Determination of the biaxial strain in its plane at which W2MoSe2S4 (single layer) attains a specified minimum direct gap

A value of the biaxial strain in its plane is sought for which W2MoSe2S4 (single layer) has a minimum direct gap of 1.907 eV, within 0.010 eV. The minimum direct gap is calculated with PBEsol using GPAW. No settings other than -3, -1.5, 0, +1.5 and +3 % are available for runs.

The initial run is carried out at +1.5 % and gives 1.598 eV. Too low a value is obtained, and with one run alone the direction cannot be judged. A second run at -1.5 % gives 1.902 eV. The target of 1.907 eV is thus reached within the tolerance, and the search ends here.